Finding the pressure that sets the density of Ge5Te3Se2 (R-3m)

Here the pressure is varied until the density of Ge5Te3Se2 (R-3m) lies within 0.010 g/cm³ of 6.457 g/cm³. Every run uses PBEsol and the program Quantum ESPRESSO. Only the settings 0, 0.5, 1, 1.5 and 2 GPa can be computed. Intermediate values are not available.

Starting at 0 GPa, the result is 6.267 g/cm³. Our value is too low at this stage. Since pressure raises the density, the next setting to try is 1 GPa, and it gives 6.365 g/cm³. The straight line through the last pair of points crosses the target at about 1.94 GPa, so the next run is at 2 GPa, the nearest setting. It yields 6.461 g/cm³. The value is now close enough to 6.457 g/cm³, and no further runs are needed.